So for SrGa2In2 (Imm2), we're looking for the biaxial strain in the (010) plane where the mean nearest-neighbour distance comes out at 2.847 Å, within 0.002 Å. The runs are SevenNet-l3i5, done in SevenNet. The choices are -2.4, -1.6, -0.8 and 0 %. Those are the only settings we can run.

The first run is at 0 %, and it gives 2.889 Å. So far the value is too high. We know that stretching a crystal usually moves its atoms apart. So the next setting is -1.6 %. It gives 2.861 Å. A linear estimate from the last two runs says about -2.40 %. Closest available is -2.4 %. It gives 2.848 Å. This one is within the tolerance. So we are finished. It took three runs.

This table collects the runs we just went through, in order.

| strain (%) | mean nearest-neighbour distance (Å) |
|---|---|
| 0 | 2.889 |
| -1.6 | 2.861 |
| -2.4 | 2.848 |